# Finding the right pressure for the volume per atom of PdIrGe (P6_3/mmc)

We looked for the pressure that brings the volume per atom of PdIrGe (P6_3/mmc) to 14.00 Å³, with a tolerance of 0.05 Å³, using PET-MAD-S 1.6 in UPET 0.3.1. The calculations could be done at 0, 4, 8 and 16 GPa only.

At 0 GPa, the result is 14.49 Å³. Since pressure lowers the volume per atom and our value was too high, it made sense to try 4 GPa next. That run gave 14.22 Å³.

A linear estimate based on the last two runs gives about 7.3 GPa. We ran 8 GPa, as close to that as possible, and obtained 13.99 Å³. We stopped here, since this result is within the tolerance. In total the search took three runs.

The table below lists all the runs described above, in the order in which they were made.

```
pressure (GPa)  volume per atom (Å³)
0                              14.49
4                              14.22
8                              13.99
```